Our target is a minimum direct gap of 5.48 eV, with a tolerance of 0.10 eV, somewhere among 12 crystals of space group I4_1/amd. We calculate the candidates one by one with r2SCAN in the unnamed plane-wave code. We already have the mean atomic mass for all candidates, as listed here.

```
candidate,mean atomic mass (u)
BaAg2O2,77.01
LuVO4,48.32
LaAgO2,69.69
SrAg2O2,67.07
TaGaO4,52.44
HfO2,70.16
HfCdN2,79.73
ZnAu2O4,74.76
LuAgO2,78.71
HfSiO4,45.10
ScPO4,23.32
ScVO4,26.65
```

In earlier results for crystals of space group I4_1/amd, the minimum direct gap has mostly been smaller where the mean atomic mass is higher, so the mean atomic mass serves as a guide for picking candidates.

First up is LaAgO2, with a result of 1.76 eV.

That is too low, so the next candidate has a lower mean atomic mass: ScVO4, with 26.65 u. It gives 3.02 eV.

Since the value is too low, we pick ScPO4, whose mean atomic mass is lower at 23.32 u. The calculation gives 5.42 eV.

This is the crystal the search was looking for.